## Searching over biaxial strain in the (001) plane for a target mean nearest-neighbour distance in AlB2PN2 (I-4m2)

For AlB2PN2 (I-4m2) I wanted the biaxial strain in the (001) plane at which the mean nearest-neighbour distance reaches 1.7890 Å, within 0.0020 Å. I searched for it with PBEsol calculations in Quantum ESPRESSO 7.5. The settings are limited to -2.4, -1.2, 0, +1.2 and +2.4 %, so any run has to use one of them.

My first run was at +1.2 %. It gave 1.7779 Å. At this point the result was too low. It is known that stretching a crystal usually moves its atoms apart, and that told me which side to search on. The next setting was +2.4 %, with a result of 1.7901 Å.

Since this lies within the tolerance, no further runs were needed. The search took two runs in total. By interpolating between the runs, I place the exact target of 1.7890 Å at about +2.29 %.